Goal: find the share of Y replaced by Lu at which the formation energy of Y4S3O3 (Pm) equals −2.7936 eV/atom to within 0.0050 eV/atom. Method: PBEsol calculations in GPAW. Only the following settings can be used in a run: 0, 25, 50, 75 and 100 %.

Starting at 100 %, the calculation gives −2.7688 eV/atom.

The result of the first run, made at the edge of the range of settings, was above the target. This leaves settings on one side only. Of these, 75 % is run next, with the result −2.7961 eV/atom.

The value is close enough to the target of −2.7936 eV/atom, so no further run is needed.

If we interpolate between the runs, the setting for exactly −2.7936 eV/atom is about 77.3 %.